For BiBrO (Pnma), we want a maximum zone-centre phonon frequency without LO shift of 508 cm⁻¹ (within 1 cm⁻¹) and ask which biaxial strain in the (001) plane gives it. Calculations with r2SCAN in the unnamed plane-wave code were used to find out. Our choice was restricted to the settings we could actually run, which were 0, +0.75, +1.5 and +2.25 %.

The run at 0 % comes out at 497 cm⁻¹. The value from the first run, at the extreme setting, was too low. With only one direction left to go, we moved on to +0.75 %. This run gave 500 cm⁻¹. From a straight line through the last two runs we expect the target at about +2.75 %. The nearest setting is +2.25 %, giving 509 cm⁻¹. That does it. +2.25 % gives 509 cm⁻¹, and we reached the target of 508 cm⁻¹ in three runs.